## Locating a target density for AlGa7As8 (Cm) by scanning the biaxial strain in the (100) plane

At which biaxial strain in the (100) plane does AlGa7As8 (Cm) attain a density of 4.796 g/cm³, within 0.010 g/cm³? GFN1-xTB calculations in tblite 0.8.0 address this. The accessible settings are limited to -2, -1, 0, +1 and +2 %.

Initially, at 0 %, the value is 4.863 g/cm³. At this stage the result is too high. It is known that stretching a crystal usually lowers its density. The search therefore moves to +2 %, which yields 4.734 g/cm³.

Next comes +1 %, the setting closest to the linear estimate of about +1.0 %. It gives 4.801 g/cm³. The result agrees with the target of 4.796 g/cm³ within the tolerance, and the search is complete.